### Pressure as a handle on the density of Ti2FeS4 (spinel)

What we want is the pressure at which Ti2FeS4 (spinel) has a density of 3.730 g/cm³, give or take 0.010 g/cm³. To find it, we run optB88-vdW calculations in SIESTA. The runs available to us cover 0, 2, 4 and 6 GPa, and nothing in between.

At 0 GPa, the first calculation comes out at 3.649 g/cm³.

We are too low at this point. The physics helps here: pressure raises the density. So we move to 2 GPa, and that gives 3.726 g/cm³.

Here the result is inside the tolerance, and the search is done after two runs.